At which strain along [100] under uniaxial stress does the volume per atom of SiGe2Pb (Pmm2) come to 25.81 Å³, within 0.02 Å³? Calculations with PBEsol, run in GPAW, are used to answer this. No settings other than -1.6, -0.8, 0, +0.8 and +1.6 % are available for runs.

The search begins at 0 %, which gives 26.01 Å³. The value so far is too high. Since stretching a crystal usually gives it more volume, −1.6 % was run next. It gave 25.82 Å³. The target of 25.81 Å³ is met within the tolerance. The search is complete after two runs.